### Screening crystals that contain thallium for a target effective hole mass

We are looking for a crystal with an effective hole mass of 1.992 mₑ, give or take 0.060 mₑ, among 15 crystals that contain thallium. Each candidate is calculated in turn with PBE, using VASP 6.6.1. Values of minimum direct gap already calculated for the candidates:

```
candidate   structure  minimum direct gap (eV)
VTl3Se4         I-43m                      1.6
ZnTl2SiS4        C2/m                      1.2
CsTlCl2         P-3m1                      3.7
TlAg2AsO4       I-42m                      1.7
Tl3BrF2         P-6m2                      2.1
Tl6WO6            R-3                      1.8
Tl3SbS3           R3m                      1.6
CsTlI2          P-3m1                      3.0
LaLuTl2S4        C2/m                      1.8
Tl2SnPbI6      P4/mmm                      0.8
Tl3BrCl2        P-6m2                      2.2
LaMgTlMoO6      F-43m                      1.7
CsTlBr2         P-3m1                      3.3
AlTlH4          I-4m2                      3.5
LiInTl2Cl6      P-3m1                      3.6
```

Among crystals that contain thallium, a larger minimum direct gap has mostly gone with a larger effective hole mass in earlier results. The search uses this as a guide.

The first candidate is VTl3Se4, and its effective hole mass comes out as 1.076 mₑ. Since that is too low, CsTlI2 is run next for its larger minimum direct gap (3.0 eV). It gives 1.308 mₑ. As the result is below the target, the next candidate should have a larger minimum direct gap. CsTlCl2, at 3.7 eV, comes out at 2.109 mₑ. A straight line through the last two results puts the target at a minimum direct gap of about 3.6 eV. Of those left, LiInTl2Cl6 (3.6 eV) is nearest, and it gives 2.027 mₑ. This crystal meets the target of 1.992 mₑ, so no further candidates need checking.